Density across crystals of space group Pm-3m that contain oxygen: a search for a target value

We search among 16 crystals of space group Pm-3m that contain oxygen for one with a density of 5.3 g/cm³ within 0.2 g/cm³, computing one candidate at a time with MACE-MPA-0 in MACE.

We start from the mean atomic mass, which is known for all candidates:

```
candidate  mean atomic mass (u)
La3MgO                    91.41
Ca3SnO                    50.99
Sc3InO                    53.14
Y3AlO                     61.94
Ag3IO                     93.30
Y3InO                     79.51
BaSr3O4                   58.02
NbO                       54.45
Li8S3O                    13.97
Sc3AlO                    35.57
Ba4SO3                    78.67
Sc4O                      39.16
Zr3VO8                    37.72
MnZn3O4                   39.38
Ca3ZnO                    40.32
La3InO                   109.51
```

Earlier results for crystals of space group Pm-3m that contain oxygen show that those with a higher mean atomic mass mostly have a higher density. This guides the choice of the next candidate.

We begin with Ca3ZnO and find 2.9 g/cm³. Since the result is too low, we go to a higher mean atomic mass: Ba4SO3, at 78.67 u, gives 5.2 g/cm³. The result lies within the tolerance. We take this crystal as the answer and end the search.